### Finding the biaxial strain in the (100) plane that sets the volume per atom of InAgCl4 (C2/m)

Here the biaxial strain in the (100) plane is varied until the volume per atom of InAgCl4 (C2/m) lies within 0.05 Å³ of 25.06 Å³. Every run uses PBE+D3(BJ) and the program VASP. Only the settings -1.5, -0.75, 0, +0.75 and +1.5 % can be computed. Intermediate values are not available.

At +0.75 % the calculation gives 25.30 Å³.

Our value is too high at this stage. Since stretching a crystal usually gives it more volume, the next setting to try is −0.75 %, and it gives 24.85 Å³.

The straight line through the last pair of points crosses the target at about −0.05 %, so the next run is at 0 %, the nearest setting. It yields 25.07 Å³.

This meets the target of 25.06 Å³ within the tolerance, and the search ends after three runs.